Among 12 crystals of space group P-43m, a crystal with a density of 3.618 g/cm³, within 0.080 g/cm³, is sought. Each candidate is calculated in turn with SevenNet-0 using SevenNet.

Each candidate is listed below with its mean atomic mass, which is already known.

```
candidate	mean atomic mass (u)
Hg4Se3S	134
Y4ZnN4O	49
Cu4ICl3	61
Be4Te3O	54
TaCu3S4	62
Si4GeC3	28
Zn4TeSe3	78
Zn4Se3S	66
GaB3P4	28
Na3Li4AgS4	28
Ga4Sb3P	84
Y4ZnP4O	56
```

In earlier results for crystals of space group P-43m, the density is mostly higher when the mean atomic mass is higher. This relation is used to select the next candidate.

First, Hg4Se3S is calculated. Its density is 7.443 g/cm³.

The value lies above the target, so Y4ZnN4O, whose mean atomic mass is lower at 49 u, is calculated next. It gives 5.552 g/cm³.

Too high. Moving to a lower mean atomic mass, the next candidate is Si4GeC3 (28 u), with a result of 3.614 g/cm³.

This crystal therefore meets the criterion, and the search stops after three runs.